## Finding a given effective hole mass among crystals of four elements

We look for an effective hole mass of 2.2 mₑ, within 0.1 mₑ, among 11 crystals of four elements. Each candidate gets its own vdW-DF-cx calculation in SIESTA. All structures come from an earlier relaxation with PBEsol.

For each candidate, the band gap is known from earlier calculations. The table shows these values.

```
candidate,structure,band gap (eV)
Sr2HfPbO6,P4/mmm,0.73
MgZn2CdO4,Amm2,0.79
Ca2TiSnO6,P4/mmm,1.84
HfSi2SnO8,Pm,2.19
CaAsCN,R3m,1.23
Zn3Cd5Se7S,R3m,0.76
Li2ZrWO6,R3,3.12
RbMnCuS2,I-4m2,1.31
Sr2GaSbO6,P4/mbm,0.73
Li2NbBiO6,R-3,1.31
Li2TaNbO6,R3,3.41
```

For crystals of four elements, band gap and effective hole mass mostly rise together in earlier results. A larger band gap thus points to a larger effective hole mass. This rule is limited to crystals of four elements.

The first candidate is Sr2GaSbO6. Its effective hole mass comes out at 1.4 mₑ.

The result is below the target, so we pick a crystal with a larger band gap. This is Ca2TiSnO6, with 1.84 eV. It yields 1.2 mₑ.

With Ca2TiSnO6, the value went the wrong way. The band gap alone does not decide the outcome. We go on. Since the result is too low, the next choice is Li2ZrWO6, with a larger band gap of 3.12 eV. The calculation gives 2.2 mₑ.

This crystal meets the target. No further candidates are needed.